The question is which of 13 crystals that contain selenium has a band gap of 0.488 eV, to within 0.100 eV. The band gap is calculated for one candidate at a time with LDA in ABINIT 10.8.3. Before these calculations, all structures were relaxed with PBEsol.

The mean atomic mass is available for all the candidates, as follows.

```
candidate,mean atomic mass (u)
Mg2SeS (P3m1),39.9
BeSe (wurtzite),44.0
Zn4Se3S (P-4m2),66.3
ZnGa2Se4 (I-4),74.4
RuSe2 (Pa-3),86.3
BaSe3 (P-42_1m),93.6
ZnIn2Se4 (I-4),87.3
Zn2SeS (R3m),60.4
MgZnSeS (P3m1),50.2
GeSe (zinc blende),75.8
BaSeO4 (F-43m),46.7
LiTaSe3 (R3c),85.0
TiSeO (half-Heusler),47.6
```

The choice is steered by earlier results for crystals that contain selenium, in which mean atomic mass and band gap mostly move in opposite directions, a higher mean atomic mass going with a smaller band gap.

The calculation for RuSe2, the first candidate, gives 0.149 eV.

Too low. Moving to a lower mean atomic mass, we try LiTaSe3 (85.0 u), which gives 0.539 eV.

That matches the target of 0.488 eV. Search closed after two runs.